A hunt through crystals of space group Cm for a given minimum optical phonon frequency

The search covers 9 crystals of space group Cm. The goal is a minimum optical phonon frequency of 55.9 cm⁻¹, within 1.0 cm⁻¹. One by one, candidates get a PET-MAD-S 1.6+D3(BJ) calculation in UPET.

Earlier calculations supply one number per candidate: its bulk modulus. The table gives these numbers.

| candidate | bulk modulus (GPa) |
|---|---|
| Ga2In3Sb5 | 45.8 |
| BiSbTe3 | 28.0 |
| Zn2BeHg3Te6 | 45.8 |
| Bi2Sb4Te7Se2 | 29.1 |
| InBiSb4Te9 | 29.8 |
| Zn4TeSeS2 | 65.5 |
| SbAsTe2Se | 32.5 |
| AlGa2In3P6 | 73.1 |
| ZrSnSe3S | 32.8 |

Earlier results give a useful hint, at least for crystals of space group Cm. The bulk moduli and minimum optical phonon frequencies mostly move together. So a candidate with a higher bulk modulus likely has a higher minimum optical phonon frequency.

We start with AlGa2In3P6. The result is 60.9 cm⁻¹. Too high. Zn4TeSeS2 has a lower bulk modulus, namely 65.5 GPa, so it comes next. It gives 55.6 cm⁻¹. So the search has found its crystal. It took two runs.